At which uniaxial strain along z does the shortest interatomic distance of CdGa2Se4 (I-4) reach 2.425 Å, within 0.001 Å? I answer this with PBEsol calculations in the unnamed plane-wave code. The settings I can compute are limited to 0, +0.75, +1.5, +2.25 and +3 %.

At 0 %, the result is 2.422 Å. So far the result is too low. Because stretching a crystal usually moves its atoms apart, the next run used +1.5 %. It gives 2.428 Å. The linear estimate from the last two runs is about +0.75 %. I run the closest setting, +0.75 %, and get 2.425 Å. It matches the target of 2.425 Å within the tolerance. Search complete.

For reference, I give the full list of runs in the order in which they were carried out.

<table>
<tr><th>strain (%)</th><th>shortest distance (Å)</th></tr>
<tr><td>0</td><td>2.422</td></tr>
<tr><td>1.5</td><td>2.428</td></tr>
<tr><td>0.75</td><td>2.425</td></tr>
</table>